Calculations with revPBE+D3(BJ) in CP2K are used to find out at which thickness of a hydrogen-capped film with (10-10) faces the ionisation energy of GeC (wurtzite) equals 4.329 eV, to within 0.006 eV. Before these calculations, the structures had been relaxed with a different method, PBE. Only the settings 8.4, 11.3, 14.1 and 16.9 Å can be computed.

The starting point is 16.9 Å, and the result there is 4.274 eV. Because the first run was made at an extreme setting and came out too low, every remaining choice lies on one side of it. The workflow therefore moves to 11.3 Å, and this run returns 4.331 eV. That is close enough to the target of 4.329 eV, and the search stops after two runs.